This section searches 14 films that contain oxygen for an ionisation energy of 4.48 eV, with a tolerance of 0.10 eV. The calculations use LDA in CP2K and proceed candidate by candidate. The calculations start from structures relaxed with another method, HSE06.

For each candidate, the band gap is already known from previous calculations. The table below shows these values.

```json
[
  {"candidate": "Y2ZnNiO6(11-20)", "crystal structure": "R-3", "film": "10.9 Å", "band gap (eV)": 0.49},
  {"candidate": "Mg2ZnCdO4(11-20)", "crystal structure": "P3m1", "film": "8.3 Å", "band gap (eV)": 1.36},
  {"candidate": "MgNiO3(0001)", "crystal structure": "R-3", "film": "9.0 Å", "band gap (eV)": 1.22},
  {"candidate": "Bi2SO2(100)", "crystal structure": "Pnnm", "film": "5.7 Å", "band gap (eV)": 1.20},
  {"candidate": "ScVO4(001)", "crystal structure": "I4_1/a", "film": "13.2 Å", "band gap (eV)": 2.45},
  {"candidate": "Pb3O4(100)", "crystal structure": "Pbam", "film": "10.2 Å", "band gap (eV)": 1.43},
  {"candidate": "Zn2GaNO2(100)", "crystal structure": "Cmc2_1", "film": "14.4 Å", "band gap (eV)": 1.31},
  {"candidate": "SnPb3O6(11-20)", "crystal structure": "R-3", "film": "11.9 Å", "band gap (eV)": 0.88},
  {"candidate": "InBiO3(11-20)", "crystal structure": "R3c", "film": "8.8 Å", "band gap (eV)": 2.32},
  {"candidate": "SnO2(110)", "crystal structure": "Pbcn", "film": "7.3 Å", "band gap (eV)": 1.26},
  {"candidate": "Bi2SeO6(110)", "crystal structure": "Ccce", "film": "10.7 Å", "band gap (eV)": 2.61},
  {"candidate": "MgVO3(010)", "crystal structure": "Cmcm", "film": "15.2 Å", "band gap (eV)": 0.47},
  {"candidate": "ZnAlNO(100)", "crystal structure": "Pca2_1", "film": "11.0 Å", "band gap (eV)": 1.73},
  {"candidate": "LaBiO4(001)", "crystal structure": "C2/c", "film": "6.2 Å", "band gap (eV)": 0.80}
]
```

Among films that contain oxygen, a larger band gap has mostly gone with a higher ionisation energy in earlier results. The search uses this to choose among the candidates.

A first calculation for Pb3O4(100) gives an ionisation energy of 6.60 eV.

Too high a result points to a crystal with a smaller band gap. The choice is MgVO3(010), with 0.47 eV. It yields 4.51 eV.

This value is close enough to the target of 4.48 eV. The search among the crystals ends here.